### Screening films that contain magnesium for a given ionisation energy

One candidate at a time, r2SCAN calculations in the unnamed plane-wave code give the ionisation energy of 11 films that contain magnesium, until one reaches 6.3 eV within 0.1 eV. The table lists the band gap of every candidate, taken from earlier calculations.

```
candidate,crystal structure,film,band gap (eV)
MgSiP2(110),I-42d,8.1 Å,1.31
MgHfIn2O6(11-20),P-3m1,7.0 Å,2.34
Mg4Se3S(11-20),P-6m2,4.5 Å,3.23
MgZn2O3(010),Imm2,14.7 Å,2.11
MgTiO3(0001),R-3,18.5 Å,4.03
MgSiO3(110),Cmcm,7.7 Å,3.46
MgNb2S4(100),Pnnm,5.7 Å,0.47
La2MgMnO6(11-20),R-3,5.5 Å,1.58
MgZn2N2(11-20),P-3m1,6.6 Å,0.98
Mg2ZnHgO4(010),Amm2,12.0 Å,0.84
Mg2Zn4Te3S3(010),Cm,12.4 Å,2.27
```

Within films that contain magnesium, earlier results link a larger band gap to a higher ionisation energy in most cases. This points the search to the next candidate.

For MgHfIn2O6(11-20), calculated first, the result is 6.0 eV. The last value is too low. A larger band gap points to Mg4Se3S(11-20), at 3.23 eV, which gives 6.1 eV. Since the value falls short of the target, MgSiO3(110) follows, with a larger band gap of 3.46 eV. It yields 6.2 eV. The search ends with MgSiO3(110): its value of 6.2 eV meets the target.